To find the biaxial strain in the (0001) plane for which the minimum direct gap of Ga6AsP5 (P3m1) is 1.057 eV (within 0.020 eV), I ran a series of revPBE calculations in SIESTA. Only -1, 0, +1 and +2 % can be used as settings.

I started at 0 %, which gives 0.938 eV.

The first result lies below the target. To find out which way to go, I made a second run at -1 % and obtained 1.044 eV. This falls within the tolerance, which ends the search after two runs.